We screen 11 crystals that contain gallium for a bulk modulus of 80 GPa, within 5 GPa, calculating one candidate after another with PBEsol in VASP 6.6.1.

Earlier calculations provide the volumes per atom below for the candidates.

```
candidate	structure	volume per atom (Å³)
Ga4SbAs2P	Pm	23.433
AlGaTeS2	Pmm2	24.990
GaIn4Sb5	Imm2	33.366
Ga4SbAs2P	P-42m	23.403
GaIn3Cd2O8	R-3m	13.302
GaIn2N3	P-3m1	11.513
GaIn5Sb6	P3m1	33.645
Al2GaSb2P	Imm2	25.872
Al4GaInAs6	C222	23.675
LiGaAu	half-Heusler	18.071
Ga2InN3	P3m1	12.705
```

For crystals that contain gallium, earlier results show that a larger volume per atom mostly goes with a lower bulk modulus, and the choice of candidates follows this. We start with AlGaTeS2, which gives 28 GPa. To raise the result, GaIn3Cd2O8 is chosen for its smaller volume per atom of 13.302 Å³. It gives 146 GPa. The last two results, joined by a straight line, point to a volume per atom of about 19.839 Å³. The nearest candidate left is LiGaAu (18.071 Å³), which gives 65 GPa. Of the values computed in three runs, the one for LiGaAu (65 GPa) came closest. By those results and the search rule, the wanted crystal should have a volume per atom between 13.302 Å³ and 18.071 Å³. No untried candidate falls there, so the search ends without a result.